This entry searches 12 crystals of space group Cmmm for a density of 7.37 g/cm³. A deviation of 0.20 g/cm³ is accepted. Each candidate is calculated in turn with PET-MAD-S 1.6 in UPET 0.3.1. The mean atomic mass of each candidate is already known. The table lists it.

```
candidate,mean atomic mass (u)
NbPF,47.63
NaAsF4,28.98
HfTi2Pb3O9,69.32
V5Si,47.13
ZrSi3O8,25.29
TiSO4,23.99
MgBeC4,13.56
TaW,182.39
Nb3Pd,96.28
TiMo,71.91
MoSe2O9,33.16
Sc4GaInN6,37.37
```

The choice of candidate follows a rule for crystals of space group Cmmm. In earlier results, a higher mean atomic mass mostly came with a higher density. The search starts with NaAsF4. The result is 3.42 g/cm³. The target is higher. Hence TiMo is tried, whose mean atomic mass is higher at 71.91 u. Its value is 7.47 g/cm³. This crystal meets the target of 7.37 g/cm³. The search ends here.